# A crystal with a set volume per atom among crystals of two elements

Candidates: 13 crystals of two elements. Wanted: a volume per atom of 9.6 Å³, tolerance 0.6 Å³. The volume per atom is computed candidate by candidate with r2SCAN+rVV10 in VASP.

The mean atomic mass is already known for every candidate:

```
candidate          mean atomic mass (u)
Al2Ru (Pn-3m)                      51.7
BAs (CsCl type)                    42.9
ZrC (rock salt)                    51.6
TiAl3 (Pmm2)                       32.2
MoTe2 (P6_3/mmc)                  117.0
KF (P6_3/mmc)                      29.0
NdN (rock salt)                    79.1
YB6 (Pm-3m)                        22.0
BN (zinc blende)                   12.4
KCl (rock salt)                    37.3
LiF (zinc blende)                  13.0
SnO (P4/nmm)                       67.4
HfS2 (CdI2 type)                   80.9
```

Among crystals of two elements, a higher mean atomic mass mostly goes with a larger volume per atom. This is known from earlier results. The search uses it to pick candidates.

1. Starting candidate: HfS2, with 22.3 Å³.
2. Too high. So the next pick has a lower mean atomic mass. KF, with 29.0 u, gives 22.6 Å³.
3. Unexpected: KF ends up further from the target. The mean atomic mass is not the whole story. The search continues. We are above the target, which points to a lower mean atomic mass. The next candidate is BN, with a mean atomic mass of 12.4 u, and it gives 5.9 Å³.
4. The two latest results on a straight line point to a mean atomic mass near 16.1 u. Of the remaining crystals, LiF is closest, with 13.0 u. It gives 9.7 Å³.

This crystal fits. The search is complete after four runs.